Searching among crystals that contain nitrogen for a crystal with a chosen effective electron mass

This search looks among 13 crystals that contain nitrogen for an effective electron mass of 2.529 mₑ within 0.030 mₑ. Each candidate is calculated in turn with SCAN in VASP 6.6.1. From earlier calculations, band gap is already known for each candidate:

| candidate | structure | band gap (eV) |
|---|---|---|
| ScAlN2 | P4/mmm | 1.12 |
| AlIn5N6 | P31m | 0.58 |
| ScGaInN3 | P3m1 | 2.03 |
| YGa2InN4 | I-4 | 1.64 |
| Y2Sc5GaN8 | C222 | 0.74 |
| HfGeSn4N8 | Pm | 0.87 |
| InBN2 | P-4m2 | 1.08 |
| ScAl2Ga2N5 | R3m | 2.97 |
| NaNO3 | R-3c | 3.52 |
| YScGa2N4 | I-4 | 2.87 |
| ScInN2 | R-3m | 2.27 |
| In3BN4 | P3m1 | 0.38 |
| NaGeNO | R3m | 0.69 |

The choice of candidates draws on earlier results for crystals that contain nitrogen, in which those with a larger band gap mostly show a larger effective electron mass.

The first candidate is InBN2, with an effective electron mass of 0.177 mₑ. Too low. Next is NaNO3, whose band gap of 3.52 eV is larger, with a result of 2.525 mₑ. Here the result is within the tolerance around the target 2.529 mₑ, so this is the crystal sought.